# Screening of crystals of three elements for a given minimum direct gap

We looked for a minimum direct gap of 1.106 eV, within 0.100 eV, among 13 crystals of three elements. One candidate at a time was calculated with optB86b-vdW in VASP. Before these calculations, the structures were relaxed with PBEsol, which is a different method. For all candidates, the mean atomic mass is known in advance, as listed below.

```
candidate                  mean atomic mass (u)
BaTiO3 (cubic perovskite)                 46.64
NbInO4 (P2/c)                             45.29
ScInO3 (C2/m)                             41.55
Zn2TeS (P-4m2)                            72.60
YVO4 (I4_1/amd)                           33.97
RbAuO2 (Cmcm)                             78.61
ScInN2 (R-3m)                             46.95
KHF2 (I4/mcm)                             19.53
SnSiO4 (P2_1)                             35.13
K3LiGe4 (Pnma)                            51.84
CdSnP2 (I-42d)                            73.27
Al2InAs3 (P3m1)                           65.59
LiCoO2 (R-3m)                             24.47
```

In earlier results for crystals of three elements, crystals whose mean atomic mass is higher mostly have a smaller minimum direct gap. We rely on this trend when selecting candidates.

The first calculation, for NbInO4, gave 3.448 eV.

The last result exceeded the target. We therefore moved to a higher mean atomic mass and calculated Zn2TeS (72.60 u), obtaining 0.927 eV.

The value was too low. The next candidate, Al2InAs3, has a lower mean atomic mass of 65.59 u, and it gave 0.818 eV.

Al2InAs3 did not follow the rule of thumb, since its result lay further from the target. The mean atomic mass is thus only a partial guide. With the result below the target, we turned to K3LiGe4, whose mean atomic mass of 51.84 u is lower. It yielded 1.172 eV.

It is therefore the crystal that was looked for. The search required four runs.